Finding a crystal with a set product of resistivity and mean free path among crystals of space group Imm2

Among 14 crystals of space group Imm2, one with a product of resistivity and mean free path of 11.778 ×10⁻¹⁶ Ω m² is sought. The tolerance is 0.300 ×10⁻¹⁶ Ω m². Candidates are calculated one after another with PBE in VASP 6.6.1.

Earlier calculations give the volume per atom for every candidate. They are listed below.

| candidate | volume per atom (Å³) |
|---|---|
| CoIr3 | 13.9 |
| Al3Ni | 14.7 |
| Co3Ir | 12.0 |
| Co3Tc | 11.5 |
| TiAl3 | 16.2 |
| TiAl2Cu | 15.1 |
| Hf2NbCN2 | 11.6 |
| Rh3Ru | 14.0 |
| HfTi3 | 18.7 |
| Ru3Os | 13.9 |
| ZrHf2CN2 | 12.1 |
| RhRu3 | 13.8 |
| LiAg3 | 17.3 |
| Al2CuAg | 15.4 |

Within crystals of space group Imm2, the product of resistivity and mean free path is mostly larger where the volume per atom is larger. This rule from earlier results directs the search.

1. The first candidate is Co3Tc. Its product of resistivity and mean free path comes out as 6.508 ×10⁻¹⁶ Ω m².
2. The value is below the target. The next candidate should have a larger volume per atom. Al2CuAg has 15.4 Å³, and it gives 11.957 ×10⁻¹⁶ Ω m².

The tolerance is met. The search ends after two runs.